Using rev-vdW-DF2 in CP2K, we look for the biaxial strain in the (0001) plane at which the volume per atom of Hf3TeSe3S2 (P3m1) comes to 24.98 Å³, with a tolerance of 0.06 Å³. Our runs are limited to the settings -1.2, 0, +1.2 and +2.4 %.

We start at +2.4 % and obtain 25.45 Å³. So far the result is too high. We know that stretching a crystal usually gives it more volume. This points to +1.2 %, which yields 25.02 Å³. This lies within the tolerance of the target, so the search ends after two runs.